### Data on ZnS (wurtzite): share of Zn replaced by Mg and the resulting band gap

At which share of Zn replaced by Mg does the band gap of ZnS (wurtzite) come to 4.043 eV, within 0.080 eV? Calculations with mBJ in VASP 6.6.1 are used to answer this. The geometries were taken from an earlier relaxation with PBE. Calculations are available only at the following settings: 0, 12.5, 50, 87.5 and 100 %.

A first calculation at 87.5 % gives 4.687 eV.

The value is too high. As a single run gives no direction, a second is made at 50 %, giving 4.208 eV.

This is closer, but not yet close enough, so 12.5 % is tried next, further in the same direction. It gives 3.797 eV.

Neither 12.5 % nor 50 %, which are neighbouring settings, gives a result within the tolerance, although the target of 4.043 eV lies between their values. The better of the pair is 50 %, giving 4.208 eV. Interpolating linearly, the target would be met at about 35 %.

The table below lists every run described above, in the order in which it was carried out.

| share replaced (%) | band gap (eV) |
|---|---|
| 87.5 | 4.687 |
| 50 | 4.208 |
| 12.5 | 3.797 |